The aim is to find, by calculation with MACE-MPA-0 in MACE, the share of Ga replaced by Al for which the maximum zone-centre vibration frequency of Ga2PN (Pmn2_1) equals 483.6 cm⁻¹ within 10.0 cm⁻¹. Calculations are available at 25, 50, 75 and 100 % and at no other settings.

The search opens with a run at 75 %, which gives 556.3 cm⁻¹.

Because one result cannot indicate the direction, and this one lies above the target, a second point at 25 % is calculated. It comes out at 462.6 cm⁻¹.

The target lies between the results at 25 % and 75 %, so the next run is at 50 %, between the two. It gives 521.5 cm⁻¹.

No available setting meets the target of 483.6 cm⁻¹ within the tolerance. It lies between the results for 25 % and 50 %, which are neighbours, and the nearer one is 25 %, giving 462.6 cm⁻¹. Joining the two results by a straight line gives about 34 %.